**Locating the biaxial strain in the (001) plane at which FeN (zinc blende) attains a target Fermi velocity**

Using GPAW at the LDA level, we search for the biaxial strain in the (001) plane at which FeN (zinc blende) attains a Fermi velocity of 3.71 ×10⁵ m/s, to within 0.01 ×10⁵ m/s. No settings other than 0, +0.5, +1 and +1.5 % were included in the calculations.

An initial run at 0 % yields 3.77 ×10⁵ m/s. The starting setting lay at the end of the available range and produced a value that was too high. Only settings on one side are thus admissible, and +1 %, tested next, gives 3.71 ×10⁵ m/s. The target is reproduced within the tolerance, and the search terminates at this point.